Finding the biaxial strain in the (10-10) plane that gives ZnCdTeSe (P3m1) a target mean nearest-neighbour distance

The aim was a mean nearest-neighbour distance of 2.5637 Å for ZnCdTeSe (P3m1), to within 0.0020 Å, by adjusting the biaxial strain in the (10-10) plane. The calculations used PBE in GPAW. Please keep in mind that only -1.5, 0, +1.5 and +3 % can be computed. Intermediate settings are not accessible.

At 0 %, the calculation gives 2.5816 Å. At this point the result is too high. It is known that stretching a crystal usually moves its atoms apart, so the search moves to −1.5 %. This gives 2.5647 Å. With the result inside the tolerance, the search stops at this point.